### A worked search: Debye temperature across crystals of space group P4/mmm

Among 9 crystals of space group P4/mmm, we look for a Debye temperature of 288 K. Anything within 4 K will do. The Debye temperature comes from EAM calculations in LAMMPS, done for one candidate after another.

From earlier calculations, we have the following values of mean nearest-neighbour distance.

| candidate | mean nearest-neighbour distance (Å) |
|---|---|
| TaAl6Cu | 2.800 |
| Ta5W4Mo | 2.792 |
| Fe4CoPd5 | 2.647 |
| Fe4CoNi5 | 2.507 |
| ZrCu2Pd | 2.688 |
| TaW2Mo | 2.766 |
| Ti2NiW | 2.685 |
| FeCo2Ni | 2.511 |
| Fe4CoPt5 | 2.615 |

For crystals of space group P4/mmm, past results show a trend. When the mean nearest-neighbour distance is larger, the Debye temperature is mostly lower. We let this guide the search.

Candidate one is TaW2Mo, with a result of 359 K.

Too high, so the next pick has a larger mean nearest-neighbour distance. That is TaAl6Cu, at 2.800 Å, and it comes out at 290 K.

This crystal is the one we were looking for.